# Matching a target density of Sr3SbN (Pm-3m) through adjustment of the biaxial strain in the (111) plane

This section seeks the biaxial strain in the (111) plane for which Sr3SbN (Pm-3m) attains a density of 4.78 g/cm³, allowing a deviation of 0.01 g/cm³. The density is calculated with PBEsol using Quantum ESPRESSO 7.5. Runs were possible at 0, +0.8, +1.6 and +2.4 % only, and the discussion below is confined to these settings.

A first run is made at 0 %, yielding 4.90 g/cm³.

At +1.6 %, the calculation gives 4.78 g/cm³. This setting was selected because the preceding value was too high and because stretching a crystal usually lowers its density. The deviation from the target is within the tolerance. The search is accordingly complete after two runs.